The maximum atomic spin moment of FeNiSn2 (P6/mmm) is to be brought to 1.849 μB, within 0.020 μB, by choosing the pressure. Calculations use PW91 in SIESTA 5.4.2. All crystal structures had previously been relaxed using PBEsol. Only the settings 0, 3, 6 and 12 GPa are available for calculation.

The search starts at 0 GPa, which gives 2.026 μB.

At the starting setting, which lies at one end of the range, the value came out too high. All remaining candidates lie on one side of this setting. Of these, 3 GPa was run next. Its result is 1.936 μB.

A linear estimate from the last two runs places the target near 5.9 GPa. The run at 6 GPa, the nearest available setting, gives 1.854 μB.

This is within the tolerance. The search is complete.